Let's find which pressure brings the minimum direct gap of BaSn2PbO6 (Pmm2) to 1.605 eV, within 0.060 eV. The calculations use PBE in Quantum ESPRESSO 7.5. We can only run the calculation at a fixed set of settings, namely 0, 4, 8 and 16 GPa.

The first run, at 0 GPa, gives 1.271 eV.

So the opening run was at the edge of the range, and it gave too low a value. There is no room to go further out, which means every remaining candidate is on one side. We take 4 GPa next and get 1.618 eV. That's close enough to 1.605 eV: 4 GPa gives 1.618 eV, and we needed two runs.